At which pressure does the lattice parameter c of Rb4PCl (P-6m2) reach 7.011 Å, within 0.020 Å? Calculations with PBEsol in VASP 6.6.1 answer this. No setting other than 0, 0.5, 1 and 2 GPa can be run.

At 0 GPa, the starting value is 7.489 Å. The current value is too high. Pressure usually shortens the lattice parameters, so 0.5 GPa is the next choice, and it gives 7.320 Å.

From a straight line through the last two runs, the estimate is 1.41 GPa. The run at 1 GPa, nearest to it, gives 7.194 Å. A straight line through the last two runs reaches the target near 1.73 GPa. The nearest available setting, 2 GPa, gives 7.012 Å. This lies close enough to the target of 7.011 Å, and the search is complete after four runs.